Determination of the strain along [001] under uniaxial stress that sets the band gap of Si7SnC8 (Cm)

This search looks for the strain along [001] under uniaxial stress that gives Si7SnC8 (Cm) a band gap of 1.58 eV, allowing 0.01 eV. All runs are done in VASP 6.6.1 with PBE. The available settings are restricted to -4.5, -3, -1.5 and 0 %.

The search starts at 0 %, which gives 1.61 eV. The first run used the outermost setting and gave a value that is too high. Only settings on one side remain, so the next run uses -1.5 %. It gives 1.58 eV. The result matches 1.58 eV within the tolerance. The search ends here.